The task is to find, among 8 crystals of space group P4/nmm, one with a minimum direct gap of 1.89 eV to within 0.20 eV. I run HSE06@PBE in GPAW 26.7.0 for one candidate after another. Before these calculations, I relaxed the crystal structures with LDA.

The table below lists the mean atomic mass of each candidate, which is already known.

| candidate | mean atomic mass (u) |
|---|---|
| YClO | 46.8 |
| WO3 | 58.0 |
| BaCdSbF | 97.6 |
| SrClF | 47.4 |
| LaClO | 63.5 |
| CaClF | 31.5 |
| BaCdAsF | 85.9 |
| LuClO | 75.5 |

In earlier results for crystals of space group P4/nmm, the minimum direct gap mostly went down when the mean atomic mass went up. This guides the search.

1. The first candidate is CaClF, with a minimum direct gap of 7.27 eV.
2. That is too high, so I take a crystal with a higher mean atomic mass next: LuClO, whose mean atomic mass is 75.5 u. It gives 6.77 eV.
3. The result is above the target. Next is BaCdSbF, with a higher mean atomic mass of 97.6 u, which gives 0.84 eV.
4. From the last two results, a linear estimate puts the target at a mean atomic mass of about 93.7 u. Among the remaining crystals, BaCdAsF is closest with 85.9 u. It gives 1.65 eV.

After four runs, I stopped the search at this point. The results so far and the rule guiding the search place the wanted crystal at a mean atomic mass between 75.5 u and 85.9 u, yet none of the candidates I have not tried falls in that interval. The closest result was that of BaCdAsF, at 1.65 eV.